The question is which of 13 crystals that contain gallium has a band gap of 1.011 eV, within 0.100 eV. The band gap was calculated for one candidate at a time, with r2SCAN in the unnamed code.

Earlier calculations provide the mean nearest-neighbour distance for every candidate, as shown in the following table.

```
candidate          mean nearest-neighbour distance (Å)
GaCdAsS (R3m)                                    2.419
Sc2GaN3 (Cmc2_1)                                 2.002
Ga2SiGeO7 (Cm)                                   1.710
GaAuSiSe4 (I-4)                                  2.359
Ga2CdO4 (I-4)                                    1.891
AlGaBN3 (Pm)                                     1.721
Y6AlGaN8 (C2/m)                                  2.329
Ga2Re (P6_3/mmc)                                 2.493
Al2Ga2SbAs2P (P2)                                2.449
GaBP2 (P-4m2)                                    2.114
Al3Ga5N8 (I-4m2)                                 1.908
Sc3GaO6 (R-3)                                    2.024
Sc2GaN3 (P4/mmm)                                 2.169
```

Earlier results for crystals that contain gallium show that those with a larger mean nearest-neighbour distance mostly have a smaller band gap, and this is used to guide the choice of candidates.

For the first candidate, Al2Ga2SbAs2P, the band gap comes out as 0.835 eV. The value is too low. Moving to a smaller mean nearest-neighbour distance, the next candidate was GaCdAsS, with 2.419 Å, and it gave 0.999 eV. With this result, the crystal sought has been found, after two runs.